# Finding the right biaxial strain in the (001) plane for the density of BAs (zinc blende)

In this part we want to find the biaxial strain in the (001) plane at which the density of BAs (zinc blende) reaches 5.16 g/cm³, within 0.01 g/cm³. To answer this we ran calculations with PET-OMAD-S in UPET 0.3.1. The calculations could be done at 0, +0.75, +1.5 and +2.25 % only.

The first run, at 0 %, gives 5.22 g/cm³. Our current value is too high. From physics we expect that stretching a crystal usually lowers its density. Following that, we chose +1.5 %, and it gave 5.12 g/cm³.

Drawing a straight line through the last two results puts the target near +0.90 %, so we ran the closest available setting, +0.75 %, and got 5.17 g/cm³. This meets the target of 5.16 g/cm³ within the tolerance, which ends the search.